Matching a required density of states near the Fermi level among crystals of space group P6_3/mmc

Among 11 crystals of space group P6_3/mmc, one with a density of states near the Fermi level of 0.506 states/eV per atom to within 0.030 states/eV per atom is sought. Each candidate in turn is calculated with optB88-vdW in VASP.

Below, each candidate is listed with its mean atomic mass, which is already known.

| candidate | mean atomic mass (u) |
|---|---|
| TiGe | 60 |
| NbMoN2 | 54 |
| CoPtSi | 94 |
| WMoN2 | 77 |
| Ti3Sn | 66 |
| PtB | 103 |
| TaIr3 | 189 |
| TaGe | 127 |
| TaRu3 | 121 |
| LiB | 9 |
| AgB | 59 |

The choice of candidates rests on earlier results for crystals of space group P6_3/mmc: in these, a higher mean atomic mass usually comes with a higher density of states near the Fermi level.

TiGe is taken first, with a result of 0.318 states/eV per atom.

The result is too low. The next candidate therefore has a higher mean atomic mass: WMoN2, at 77 u, which gives 0.368 states/eV per atom.

Since the value is too low, CoPtSi is chosen next for its higher mean atomic mass of 94 u. It yields 0.545 states/eV per atom.

Taken together, the results and the rule that guided the search place the wanted crystal at a mean atomic mass between 77 u and 94 u. None of the candidates not yet computed falls in this interval, so the search ends without a match. The closest result is that of CoPtSi, at 0.545 states/eV per atom.